At which biaxial strain in the (001) plane does the minimum direct gap of ZrHf2S6 (C2/m) reach 0.949 eV, within 0.010 eV? Calculations with PBE+D3(BJ) in GPAW answer this. The runs are limited to -3, -1.5, 0, +1.5 and +3 %.

At +3 %, the first run yields 1.029 eV. The first run sat at the edge of the available settings. Its value came out too high. All remaining candidates lie on one side, and 0 % is next. It yields 0.984 eV. The last two runs, joined by a straight line, hit the target near -2.3 %. The closest available setting is -3 %, which gives 0.831 eV. The target lies between the results at -3 % and 0 %. The next run is at -1.5 %, between the two. It gives 0.947 eV. This is close enough to the target of 0.949 eV. The search is complete.